# Screening of crystals that contain aluminium for a target minimum direct gap

Which of 14 crystals that contain aluminium has a minimum direct gap of 1.471 eV within 0.100 eV? To answer this, candidates were calculated one after another using revTPSS as implemented in VASP. The structures employed here were taken from earlier relaxations performed with PBE.

Known values of mean atomic mass for the candidates are collected in the table below.

| candidate | mean atomic mass (u) |
|---|---|
| Al4GaSb5 (R3m) | 79 |
| BaZrAl2O6 (R32) | 38 |
| GaAl3N4 (P3m1) | 26 |
| GaAlN2 (R-3m) | 31 |
| AlGa2B3N6 (P3m1) | 24 |
| AlGaBP3 (C222_1) | 33 |
| Al2InBN4 (P3m1) | 29 |
| LuSc3Al2Ga2O12 (R3) | 35 |
| AlGa2P3 (Imm2) | 43 |
| AlBiO3 (C2/m) | 57 |
| Al7Sb3As4 (R3m) | 61 |
| KAlF4 (I-4m2) | 24 |
| AlGa3O6 (R3) | 33 |
| Ga3AlN4 (Pm) | 37 |

Among crystals that contain aluminium, a higher mean atomic mass has in earlier results mostly gone with a smaller minimum direct gap. The selection of candidates was guided accordingly.

The first candidate is Ga3AlN4, for which the minimum direct gap comes out at 2.092 eV. Since the result is too high, a candidate with a higher mean atomic mass was selected, namely AlGa2P3 (43 u), which gives 1.968 eV. From the last two results, a linear estimate gives a mean atomic mass of approximately 67 u. Among the candidates not yet calculated, Al7Sb3As4 (61 u) is nearest, and its value is 0.745 eV. The result is under the target, so we moved to AlBiO3, a crystal with a lower mean atomic mass (57 u). Its value is 1.516 eV. The calculation for AlBiO3 yields 1.516 eV, satisfying the target. This concluded the search after four runs.